I looked among 16 crystals that contain lithium for a mean nearest-neighbour distance of 2.653 Å, within 0.040 Å. The mean nearest-neighbour distance was calculated for one candidate after another, with PBE in CP2K 2026.2.

Below, each candidate is listed with its known mean atomic mass.

\begin{tabular}{lrr}
\hline
candidate & structure & mean atomic mass (u) \\
\hline
LiGaS2 & R3m & 35.20 \\
LiNb2AgO6 & R3 & 39.66 \\
Li2NbAgS4 & P-42m & 42.86 \\
LiTaO3 & R3c & 47.18 \\
Li4SiGeO6 & Cm & 18.71 \\
LiPd7 & Fm-3m & 93.99 \\
LiCd2Pt & Heusler & 106.71 \\
LiGa2Ir & Heusler & 84.65 \\
Li2MgGe2Sn & R3m & 50.36 \\
Li2NbOsO6 & R3 & 39.30 \\
Li2C3 & C2/m & 9.98 \\
KLiTaNbO6 & R3 & 41.59 \\
Li2Ag & P6/mmm & 40.58 \\
KLiNb2S6 & R32 & 42.42 \\
Li2HfMoO4 & P-6m2 & 44.04 \\
LiAl & WC type & 16.96 \\
\hline
\end{tabular}

I relied on a trend seen in earlier results for crystals that contain lithium: where the mean atomic mass is higher, the mean nearest-neighbour distance is mostly larger as well. For the first candidate, LiNb2AgO6, the mean nearest-neighbour distance is 1.983 Å. Too low, so I looked for a higher mean atomic mass and took LiGa2Ir (84.65 u). The result is 2.644 Å. This is the crystal sought, with a value that matches 2.653 Å within the tolerance.